The question here is at which biaxial strain in the (001) plane the maximum zone-centre phonon frequency without LO shift of Ba3ZrSn2O9 (P4/mmm) reaches 698.93 cm⁻¹, within 2.00 cm⁻¹. We answer it with PBE calculations in VASP. We can run the calculation at -1.2, 0, +1.2 and +2.4 %, and at no other setting.

We start at -1.2 % and obtain 665.28 cm⁻¹.
Because the first run already sat at the end of the range and came out too low, every remaining setting lies on one side of it. We therefore continued with 0 % and obtained 682.66 cm⁻¹.
Drawing a straight line through the last two results, we expect the target at about +1.1 %. The nearest setting we can use is +1.2 %, and it gives 698.52 cm⁻¹.
This meets the target of 698.93 cm⁻¹ within the tolerance, so no further runs are needed.